For BaAu4Bi2 (R-3m), we look for the biaxial strain in the (0001) plane that brings the in-plane stress to 0.909 GPa, to within 0.100 GPa, using PBE calculations in VASP 6.6.1. The available settings are limited to -2, -1, +1 and +2 %.

First up is +2 %, giving 1.209 GPa. So far the result is too high, and more stretching needs more tensile stress. That points to -1 %, and the run there gives -0.712 GPa.

Since the target falls between the results at -1 % and +2 %, we try +1 %, which lies in between. The result is 0.651 GPa. The search ends without a match. The target of 0.909 GPa falls between the results for the neighbouring settings +1 % and +2 %, and both miss the tolerance. +1 % comes closest with 0.651 GPa. Interpolating linearly puts the target at roughly +1.5 %.